**Finding the biaxial strain in the (001) plane that gives YSc2In2N5 (Imm2) a set density**

Using MACE-MPA-0 in MACE 0.3.16, we searched for the biaxial strain in the (001) plane giving a density of 6.232 g/cm³ for YSc2In2N5 (Imm2), to within 0.020 g/cm³. Only the settings -2, -1, 0, +1 and +2 % were accessible to the calculations.

The first run, at -2 %, gave 6.414 g/cm³.

The value was too high. Since stretching a crystal usually lowers its density, the next run used -1 %, which gave 6.323 g/cm³.

From a straight line through the last two points, the target lay at about 0.0 %. The run at 0 %, the nearest setting, gave 6.231 g/cm³.

This met the target of 6.232 g/cm³ within the tolerance after three runs in total.

The following table records each run in the sequence in which it was performed.

| strain (%) | density (g/cm³) |
|---|---|
| -2 | 6.414 |
| -1 | 6.323 |
| 0 | 6.231 |